Target: a density of 6.331 g/cm³, within 0.100 g/cm³, among 10 crystals of space group P4/mmm that contain sulfur. Each candidate is calculated in turn with PBE in VASP 6.6.1. The candidates, with their known mean atomic mass:

\begin{tabular}{lr}
\hline
candidate & mean atomic mass (u) \\
\hline
Cu4As2S & 62 \\
Sn2SeS & 87 \\
Zn4Bi2S & 102 \\
CeTiSO2 & 50 \\
SnPb3Te3S & 144 \\
Zn4Sb2S & 77 \\
ZnPb3Te2S2 & 126 \\
Na5MnSO2 & 26 \\
Zn4As2S & 63 \\
CaRuSO2 & 41 \\
\hline
\end{tabular}

In crystals of space group P4/mmm that contain sulfur, earlier results link a higher mean atomic mass mostly to a higher density. This trend guides which candidate comes next.

We start with CaRuSO2, which gives 4.513 g/cm³. This is too low, so a crystal with a higher mean atomic mass is next: Sn2SeS, at 87 u. It gives 5.485 g/cm³. By a straight line through the two latest results, the target lies near a mean atomic mass of 127 u. ZnPb3Te2S2, at 126 u, is nearest and gives 7.152 g/cm³. The last two results, joined by a straight line, point to a mean atomic mass of about 107 u. The nearest candidate left is Zn4Bi2S (102 u), which gives 6.628 g/cm³. The search closes without a hit. Its rule and the data so far call for a mean atomic mass in the range 87 u to 102 u to reach 6.331 g/cm³. No untried candidate lies in that range. The best result, from four runs, was 6.628 g/cm³ for Zn4Bi2S.